Control of the minimum direct gap of Na4ZrCO6 (C2) by the biaxial strain in the (010) plane

Calculations with PBE in VASP 6.6.1 locate the biaxial strain in the (010) plane at which the minimum direct gap of Na4ZrCO6 (C2) comes to 3.644 eV, accepting a deviation of 0.009 eV. We compute this quantity only at -1.5, 0, +1.5 and +3 %.

At 0 %, the calculation yields 3.593 eV.

A second run at -1.5 % gives 3.646 eV. It is needed because the first value is too low and one run does not show which way to move.

This run satisfies the tolerance and completes the search.